### Finding the pressure that gives SrCd3F8 (Pm-3m) a chosen band gap

For SrCd3F8 (Pm-3m), I searched for the pressure that gives a band gap of 3.401 eV within 0.010 eV, using calculations with LDA (VWN) in FLEUR. For the geometry of each crystal I used structures relaxed earlier with PBEsol. My calculations are limited to the settings 0, 2, 4, 6 and 8 GPa.

At 0 GPa, where I began, the value came out as 3.264 eV. Since I had started at one end of the range and the result was too low, I could only move in one direction. I chose 2 GPa next, and it gave 3.335 eV. A linear estimate from the last two runs put the target at about 3.9 GPa. I could not use that value exactly, so I ran 4 GPa instead and obtained 3.401 eV. Since this lies within the tolerance, I took it as the final result and stopped.